Finding the shear strain between [11-20] and [1-100] that gives SiGe5N8 (R-3m) a target band gap

Target: a band gap of 1.97 eV ± 0.03 eV for SiGe5N8 (R-3m). The setting varied is shear strain between [11-20] and [1-100], and each run is a PBEsol calculation in VASP 6.6.1. The available settings are limited to 0, +2.25, +4.5 and +6.75 %.

Run 1 is at 0 % and gives 2.11 eV. The first run used a setting at one end of the available range, and its value was too high. Only settings on one side therefore remain, and the next is +4.5 %, which gives 1.74 eV. A straight line through the last two runs reaches the target at about +1.7 %. The nearest available setting is +2.25 %, which gives 1.96 eV. The value is accepted, being within the tolerance, and the search ends.